Let's find which strain along [100] under uniaxial stress brings the uniaxial stress of ZrAl2Sn (Pmm2) to -1.55 GPa, within 0.20 GPa. The calculations use PET-OMat-S in UPET 0.3.1. Runs exist for -2, -1, +1 and +2 %. Those are the only settings we can pick from.

The first run, at +2 %, gives 1.81 GPa. The value so far is too high. We know that more stretching needs more tensile stress, so the next setting should lie on the side that corrects this. That points to -1 %, which gives -1.43 GPa. So the result falls within the tolerance, and the search is finished after two runs.